Among 9 crystals that contain sodium, the task is to identify a crystal whose band gap equals 4.934 eV within 0.200 eV. Each candidate in turn is calculated with mBJ in VASP. The geometries were taken from an earlier relaxation with r2SCAN.

The mean atomic mass of every candidate is already known and is listed in the following table.

```
candidate   structure  mean atomic mass (u)
BaNaZrBiO6   P4_2/mmc                 55.65
NaCdAgSiS4        I-4                 49.95
NaScSe2O6        Pnma                 32.19
NaMgAlO3         C2/c                 20.38
NaAg7O4          R-3m                 70.17
NaNbO3         P4/mbm                 32.78
NaN3             R-3m                 16.25
NaLiSb2Se4       Pmm2                 73.67
NaLiY2S4         C2/m                 42.00
```

The choice was guided by a trend seen in earlier results for crystals that contain sodium, namely that a higher mean atomic mass mostly comes with a smaller band gap.

The first calculation is made for NaCdAgSiS4 and gives 2.827 eV.

The value falls short of the target, and the search therefore moves to a lower mean atomic mass. For NaMgAlO3, with a mean atomic mass of 20.38 u, the result is 4.972 eV.

This value meets the target within the tolerance, so this crystal is the one being looked for.